## Which pressure gives GeSnS2O2 (Cmmm) the wanted volume per atom

At what pressure does the volume per atom of GeSnS2O2 (Cmmm) reach 13.850 Å³, within 0.080 Å³? Calculations with revPBE+D3(BJ) in CP2K 2026.2 answer the question. The calculations could be run only at 0, 4, 8, 12 and 16 GPa.

We start at 0 GPa. The result is 15.509 Å³. A known effect guides the next step: pressure lowers the volume per atom. The value so far is too high. So the search moves to 4 GPa. That run gives 14.980 Å³.

Following a straight line through the last two points leads to about 12.5 GPa. The nearest setting on offer is 12 GPa, and it yields 14.177 Å³. A linear estimate from the last two runs puts the target near 15.3 GPa. We run at 16 GPa, the nearest setting. The result is 13.855 Å³. The value falls within the tolerance. With four runs, the search is complete.